### The formation energy across crystals of four elements and how to hit a target

We search 12 crystals of four elements for a formation energy of -0.453 eV/atom, within 0.030 eV/atom, calculating one candidate after another with PET-OMAD-S as implemented in UPET.

From earlier calculations, we have the following values of volume per atom for the candidates.

| candidate | structure | volume per atom (Å³) |
|---|---|---|
| TiTa2CN2 | Pm | 11.1 |
| Al3In2B3N8 | Pm | 9.6 |
| NaAgHgTe2 | P-4m2 | 29.7 |
| HfZnCu2S4 | I-4 | 19.2 |
| SiGeSe2S2 | C2 | 24.3 |
| Mg12BiAs6P | R-3m | 24.0 |
| LiGaAuPt | F-43m | 14.9 |
| Pt10Si2SnPb | Pmmm | 15.9 |
| ZrHf2BC2 | P3m1 | 12.9 |
| Ti6TaNbSi8 | Cmmm | 14.6 |
| Y2Al3Ga3N8 | Pm | 12.0 |
| Ga5InSbAs5 | P3m1 | 24.6 |

Earlier results for crystals of four elements show that those with a larger volume per atom mostly have a higher formation energy, which helps guide the choice here.

We begin with Ti6TaNbSi8, whose formation energy comes out as -0.554 eV/atom.

The value falls short, so we move to Pt10Si2SnPb, with a larger volume per atom of 15.9 Å³, and obtain -0.468 eV/atom.

This crystal fits the target of -0.453 eV/atom, which ends the search.